At which pressure does the mean nearest-neighbour distance of BN (P-6m2) reach 1.4340 Å, within 0.0004 Å? This is answered here by calculations with LDA in CP2K 2026.2. The runs were limited to 0, 2, 4 and 8 GPa, and any answer has to be chosen from among these settings.

At 4 GPa, the starting point, the result is 1.4330 Å. Because pressure usually brings the atoms closer together, a result that is too low tells us which side to search on. The next run uses 0 GPa and gives 1.4377 Å. The runs at 0 GPa and 4 GPa lie on either side of the target. At 2 GPa, between them, the value is 1.4352 Å. Here the target falls in a gap. The results for the neighbouring settings 2 GPa and 4 GPa lie on either side of 1.4340 Å, and neither is within the tolerance. The nearest is 4 GPa, which gives 1.4330 Å. A linear estimate between the two places the target at roughly 3.1 GPa.